The question here is what biaxial strain in its plane brings the electron affinity of GaSe (single layer) to 3.87 eV, within 0.02 eV. Runs with r2SCAN in GPAW are used to find it. The settings covered by the runs are 0, +0.75, +1.5 and +2.25 %. No other settings can be checked with this data.

The search starts at 0 %, where the result is 3.57 eV. The search started at one end of the available settings. That first value is too low, so the remaining candidates all lie on one side, and +1.5 % comes next. Its result is 3.88 eV. This meets the target of 3.87 eV within the tolerance. The search took two runs in total.